# Finding the biaxial strain in the (001) plane that gives BAs (zinc blende) a target mean nearest-neighbour distance

For BAs (zinc blende) we ask which biaxial strain in the (001) plane gives a mean nearest-neighbour distance of 2.089 Å within 0.001 Å. The answer comes from a series of PBEsol calculations carried out in ABINIT 10.8.3. The available settings are 0, +0.75, +1.5 and +2.25 %, and no others can be used for a run.

At +0.75 %, the starting point, the result is 2.073 Å.

The value so far is too low. Since stretching a crystal usually moves its atoms apart, the next run uses +2.25 %, which gives 2.089 Å. This matches the target of 2.089 Å within the tolerance, so the search stops after two runs.